Among 10 crystals that contain lanthanum, we want one with a maximum zone-centre phonon frequency without LO shift of 660.0 cm⁻¹, accepting a deviation of up to 10.0 cm⁻¹. The candidates are run one by one with PBE in the unnamed code. The candidates and their known mean atomic mass are listed in the table.

| candidate | structure | mean atomic mass (u) |
|---|---|---|
| Ba2NaLaTi4O12 | P4/mmm | 41 |
| La2BeSb2S | P-6m2 | 94 |
| La2YScO6 | Pm | 51 |
| LaGaO3 | R-3c | 51 |
| KLaNb2O6 | P4/mmm | 46 |
| La4InSi4Sn | P4/m | 90 |
| LaCuMo2O6 | P4/mmm | 49 |
| LaInCu2O4 | C2/m | 56 |
| LaLu3S4 | Pm-3m | 99 |
| La2FeCoSi2 | P-4m2 | 75 |

For crystals that contain lanthanum, previous results suggest that the mean atomic mass and the maximum zone-centre phonon frequency without LO shift tend to move in opposite directions: a higher mean atomic mass mostly means a lower maximum zone-centre phonon frequency without LO shift. The search makes use of this. Our first calculation was for La2FeCoSi2. Its maximum zone-centre phonon frequency without LO shift is 366.9 cm⁻¹. Since the value is too low, we picked Ba2NaLaTi4O12, which has a lower mean atomic mass of 41 u. The result is 784.2 cm⁻¹. The target lies lower, so we went to a crystal with a higher mean atomic mass: LaInCu2O4, at 56 u, which gives 623.9 cm⁻¹. The result is below the target, which points to a crystal with a lower mean atomic mass. Next is La2YScO6 (51 u), giving 569.6 cm⁻¹. The result for La2YScO6 moved away from the target, against the rule of thumb, so the mean atomic mass is not all that counts. Since the value is too low, we picked KLaNb2O6, which has a lower mean atomic mass of 46 u. The result is 656.0 cm⁻¹. The result lies close enough to 660.0 cm⁻¹, which makes this crystal the one we wanted. The search ended after five runs.